# Which of the crystals of space group P2/m that contain oxygen has the target mean nearest-neighbour distance?

This search covers 12 crystals of space group P2/m that contain oxygen. The goal is a mean nearest-neighbour distance of 2.0826 Å within 0.0100 Å, and we calculate candidates one at a time using PBEsol in Quantum ESPRESSO 7.5. The mean atomic mass of each candidate is known beforehand and is shown below.

<table>
<tr><th>candidate</th><th>mean atomic mass (u)</th></tr>
<tr><td>Cu2PdPtO4</td><td>62</td></tr>
<tr><td>LiAl10CuO16</td><td>21</td></tr>
<tr><td>GaInAg2O4</td><td>58</td></tr>
<tr><td>SiGe2SnO8</td><td>35</td></tr>
<tr><td>Co2PdPbO4</td><td>62</td></tr>
<tr><td>ReWMoO9</td><td>51</td></tr>
<tr><td>Mo2AsPO</td><td>63</td></tr>
<tr><td>HfTiO</td><td>81</td></tr>
<tr><td>Ti2NbWO8</td><td>42</td></tr>
<tr><td>Ag4OF</td><td>78</td></tr>
<tr><td>Zn2GaAgO4</td><td>47</td></tr>
<tr><td>V2PNO</td><td>33</td></tr>
</table>

Past results for crystals of space group P2/m that contain oxygen point the way: a higher mean atomic mass has mostly come with a larger mean nearest-neighbour distance, and the choice follows from that.

We start with LiAl10CuO16, which gives a mean nearest-neighbour distance of 1.8385 Å. That is too low, so a crystal with a higher mean atomic mass is next: ReWMoO9, whose mean atomic mass is 51 u. It gives 1.8766 Å. Below the target. Ag4OF has a higher mean atomic mass, 78 u, and gives 2.3309 Å. A straight line through the last two results puts the target at a mean atomic mass of about 63 u. Of the candidates left, Mo2AsPO comes nearest (63 u), and it gives 2.0859 Å. That fits the target of 2.0826 Å, so this crystal is the answer.